Which of 14 crystals that contain gold has a minimum direct gap of 2.5 eV? A deviation of up to 0.1 eV is accepted. The minimum direct gap is computed with HSE06 in the unnamed code, for one crystal after another. Earlier calculations give the volume per atom for every candidate. They are listed below.

```
candidate	volume per atom (Å³)
In2AgAuS4 (I-4)	24.50
NbAuN2 (R-3m)	13.24
AlInAu2O4 (R-3m)	12.86
ZnAu2SiSe2S2 (C2)	22.57
AuSbTe (C2/c)	28.32
AlGa2Au3O6 (C2/m)	11.73
InAuS2 (I-42d)	24.19
Ga3AuAs2Se2 (P-4m2)	23.81
GaInAu2S4 (I-4)	22.72
LaZnAuSb2 (P3m1)	27.92
AlAuSe2 (I-42d)	24.28
CdAgAuSiS4 (I-4)	22.23
GaAuS2 (I-42d)	21.29
InAuO2 (P6_3/mmc)	14.74
```

The choice of candidates is guided by earlier results for crystals that contain gold. In these, the minimum direct gap is mostly smaller when the volume per atom is larger.

Candidate one is AlAuSe2. It yields 1.1 eV. The target is higher than this result. The next choice is InAuO2, whose volume per atom is smaller, at 14.74 Å³. It gives 2.5 eV. This crystal meets the tolerance. The search among candidates is complete.